The task is to find the biaxial strain in its plane that brings the electron affinity of MoBr2O2 (single layer) to 5.43 eV, within 0.01 eV. Each run is a calculation with PBE in VASP. Only the settings -0.5, 0, +0.5 and +1 % are available for the calculations.

The first run is at 0 %. It gives 5.53 eV. We are above the target. To find the direction, we make a second run at +1 %. It yields 5.43 eV. The value matches the target within the tolerance. The search is complete after two runs.